# Finding the strain along [11-20] under uniaxial stress that gives LaCeBr6 (P-6) a chosen volume per atom

We ask at which strain along [11-20] under uniaxial stress the volume per atom of LaCeBr6 (P-6) reaches 31.70 Å³, within 0.03 Å³, and answer with PET-OMat-S calculations in UPET 0.3.1. The answer has to come from a fixed set of settings, because runs are possible only at -2, -1, 0, +1 and +2 %.

At 0 %, our first run yields 32.03 Å³. So far the result is too high. We know that stretching a crystal usually gives it more volume. This points us to -1 %, and the run there gives 31.87 Å³. The last two runs, joined by a straight line, put the target at about -2.1 %. We take -2 % as the nearest setting and find 31.70 Å³. This is within the tolerance, so the search stops here.

The table below lists every run described above, in the order in which we made them.

```
strain (%)  volume per atom (Å³)
0                          32.03
-1                         31.87
-2                         31.70
```